# Locating the biaxial strain in the (001) plane at which Hf2Ge (I4/mcm) reaches a target density

For Hf2Ge (I4/mcm), we search for the biaxial strain in the (001) plane that brings the density to 12.541 g/cm³ within 0.040 g/cm³. Each run is a PBE calculation in CP2K. For this question the available settings are -2.4, -1.2, 0, +1.2 and +2.4 %. Intermediate values cannot be run.

The search begins at 0 %, with a result of 12.114 g/cm³. The result so far is too low, and stretching a crystal usually lowers its density. On that basis the search continues with -1.2 %, which returns 12.328 g/cm³. The last two points, joined by a straight line, suggest about -2.4 %. We take the nearest available setting, -2.4 %, which gives 12.528 g/cm³. This is within the tolerance, so the search ends here.